**A crystal with a chosen density of states near the Fermi level among crystals of space group P4/mmm that contain titanium**

Among 12 crystals of space group P4/mmm that contain titanium, we search for a density of states near the Fermi level of 0.86 states/eV per atom, with a tolerance of 0.02 states/eV per atom. The density of states near the Fermi level is calculated for one candidate after another, with r2SCAN in the unnamed code.

We already have the volume per atom for each candidate from earlier calculations. Here they are.

```
candidate,volume per atom (Å³)
HfTi3C4,10.79
TiAl5Co,15.07
TiVB2,10.58
Ti4Al5Ag,16.09
TiNbRu2,15.04
Ti5Ru4W,14.72
HfTiSi2,17.91
Ti2ZnPd,15.43
MgZr2Ti,21.64
TiW3,15.83
HfTiPC,14.31
Ti2TaBi,18.80
```

Earlier results for crystals of space group P4/mmm that contain titanium show a trend. Those with a larger volume per atom mostly have a higher density of states near the Fermi level. I used this to choose the next candidate.

Our first candidate is TiVB2, with a calculated density of states near the Fermi level of 0.36 states/eV per atom. This is too low. So we pick a crystal with a larger volume per atom: Ti4Al5Ag, with 16.09 Å³. It gives 0.65 states/eV per atom. A linear estimate from the last two results gives a volume per atom of about 20.08 Å³. Ti2TaBi is the closest of the remaining candidates, with 18.80 Å³. It gives 0.76 states/eV per atom. From the last two results, a straight line suggests a volume per atom near 21.26 Å³. We take MgZr2Ti, whose volume per atom is 21.64 Å³. The result is 0.85 states/eV per atom. This is within the tolerance. So this crystal is the one, found after four runs.